An effective electron mass of 0.38 mₑ, to within 0.04 mₑ, is the aim of a search among 10 crystals of three elements. Candidates are calculated one at a time with PBE in VASP. Earlier calculations give the following values of the band gap for the candidates.

| candidate | band gap (eV) |
|---|---|
| Ca3BeF8 (Cmmm) | 5.416 |
| Hf3TiO8 (Cmmm) | 1.652 |
| AgSbS2 (C2/c) | 1.354 |
| CsTlI2 (P-3m1) | 2.873 |
| Zn3Cd5S8 (Cm) | 1.224 |
| Li5SbO5 (C2/m) | 2.964 |
| SiCO4 (P2_1) | 5.822 |
| Ge3SnO8 (Cmmm) | 0.840 |
| Zn3CdSe4 (R3m) | 0.728 |
| HfSnO3 (cubic perovskite) | 1.795 |

It is known from earlier results for crystals of three elements that the effective electron mass is mostly larger when the band gap is larger. The search is directed accordingly.

The first candidate is Li5SbO5, for which an effective electron mass of 0.55 mₑ is obtained. As the value is too high, HfSnO3 is calculated next, its band gap being smaller at 1.795 eV. The result is 0.25 mₑ. With a straight line through the last two results, the target is placed at a band gap of about 2.302 eV. Of the candidates left, CsTlI2 is nearest, at 2.873 eV, and the result is 0.40 mₑ. This crystal is therefore the one sought, and the search is ended.